# Dependence of the strain normal to the plane of K3TaO8 (I-42m) on biaxial strain in the (001) plane

Calculations with r2SCAN+D3(BJ)-ATM in the unnamed plane-wave code are used to locate the biaxial strain in the (001) plane at which the strain normal to the plane of K3TaO8 (I-42m) equals -0.9 % to within 0.1 %. Runs are available only at -1.5, -0.75, +0.75 and +1.5 %.

A first calculation at -0.75 % yields 0.5 %.

The current value is too high, and a crystal that is stretched in a plane usually gets thinner across it. This points to +0.75 % as the next setting. It gives -0.4 %.

A linear estimate from the last two runs puts the target near +1.58 %. The closest setting available is +1.5 %, and it yields -0.8 %.

This meets the target of -0.9 % within the allowed deviation. No further runs are needed.